The aim here is to find the strain along [100] under uniaxial stress at which the uniaxial stress of Sr2TiNbO6 (P4/mmm) reaches 9.1 GPa, within 1.0 GPa. Calculations with PBEsol in VASP provide the answer. Because runs can only be performed at -3, -1.5, +1.5 and +3 %, the question comes down to choosing among these settings.

The first run, at +1.5 %, gives 4.6 GPa.

So far the result is too low. Physics offers a guide here: more stretching needs more tensile stress. Following that hint, the next run uses +3 % and yields 8.6 GPa. This result is close enough to the target of 9.1 GPa, and the search stops.